Screening crystals of space group C222 for a target density

This workflow searches 9 crystals of space group C222 for a density of 4.12 g/cm³, accepting results within 0.20 g/cm³. Each candidate is calculated in turn with MACE-MPA-0 in MACE. Each candidate's mean atomic mass has already been determined and is shown in the following table.

| candidate | mean atomic mass (u) |
|---|---|
| Al8CoCu3 | 38.79 |
| NiPdSn8 | 111.48 |
| Ti3NbO8 | 30.37 |
| Ti2TaCo6 | 70.03 |
| GaInSb2 | 107.02 |
| ZrHf3O8 | 62.89 |
| Hf3WO8 | 70.61 |
| Al8CoNiIr2 | 59.83 |
| Ga3Sb2P | 80.61 |

The choice of candidate is guided by earlier results for crystals of space group C222: in these, the mean atomic mass and density mostly rise together, so a higher mean atomic mass points to a higher density. First, Hf3WO8 is calculated, giving 8.25 g/cm³. As the value exceeds the target, a crystal with a lower mean atomic mass is chosen next. This is Ti3NbO8, at 30.37 u, and the result is 4.09 g/cm³. The value is close enough to 4.12 g/cm³, so this is the crystal required.